Which of 16 crystals that contain gallium has a band gap of 1.45 eV, within 0.10 eV? Candidates are calculated one at a time with r2SCAN+D3(BJ)-ATM in the unnamed plane-wave code. The following volumes per atom come from earlier calculations on the candidates.

| candidate | volume per atom (Å³) |
|---|---|
| Ga3InTeSe3 (P3m1) | 27.41 |
| Ga2O3 (Pbcn) | 9.33 |
| GaS (zinc blende) | 24.40 |
| SrGa2 (P6/mmm) | 25.33 |
| AlGaO3 (C2/m) | 9.96 |
| Zn3Ga3SbAs2S3 (Cm) | 22.01 |
| Ga2AsP (I-42d) | 21.21 |
| Al2GaInTeSe3 (Cm) | 27.71 |
| Ga3InSb3As (Amm2) | 28.55 |
| LiGa3 (Cu3Au type) | 15.71 |
| Ga5SbAs4 (Imm2) | 23.61 |
| AlGa2InAs4 (Amm2) | 23.90 |
| GaIn3O6 (R32) | 11.89 |
| GaInSe2 (P-6m2) | 27.22 |
| ScAlGa4N6 (Cm) | 11.61 |
| AlGa2InP4 (Amm2) | 21.42 |

Within crystals that contain gallium, candidates with a larger volume per atom have mostly shown a smaller band gap in earlier results, which directs the selection. First, Ga2AsP is calculated. Its band gap is 1.71 eV. Since the value is too high, the next candidate is Zn3Ga3SbAs2S3, whose volume per atom is larger (22.01 Å³). Result: 1.10 eV. Since the value is too low, the next candidate is AlGa2InP4, whose volume per atom is smaller (21.42 Å³). Result: 1.46 eV. This is the crystal being looked for. The search ends after three runs.